The task is to find, among 13 crystals that contain tellurium, a crystal whose basal-plane phonon-limited hole mobility at 300 K is 40.22 cm²/(V s), to within 6.00 cm²/(V s). Each candidate is calculated in turn with r2SCAN in VASP. The mobility also draws on other calculations: HSE06 bands from VASP, and GGA electron–phonon couplings from Quantum ESPRESSO.

For each candidate, the band gap is known from earlier calculations:

```
candidate  structure  band gap (eV)
Mg2TeS          R-3m            0.9
MgTe        wurtzite            3.2
Ca2TeSe         R-3m            2.0
Al2TeC         I-42d            1.1
SrCaTe2         R-3m            2.0
Mg2TeSe         R-3m            1.0
SiTe2          I-42d            1.4
Sr2TeSe         R-3m            2.2
ZnTe        wurtzite            1.8
Mg2TeSe         P3m1            2.4
SrMgTe2         R-3m            2.2
Cd2TeSe        P-4m2            0.9
Be2TeSe        P-4m2            2.3
```

In earlier results for crystals that contain tellurium, the band gap and the basal-plane phonon-limited hole mobility at 300 K have mostly moved in opposite directions, so that a larger band gap usually means a lower basal-plane phonon-limited hole mobility at 300 K. We follow this pattern when choosing the next candidate. Our first choice is Ca2TeSe, and its basal-plane phonon-limited hole mobility at 300 K turns out to be 76.77 cm²/(V s). This is too high, so a crystal with a larger band gap comes next: SrMgTe2, with 2.2 eV. It gives 41.05 cm²/(V s). That is close enough to 40.22 cm²/(V s), and the search ends with this crystal.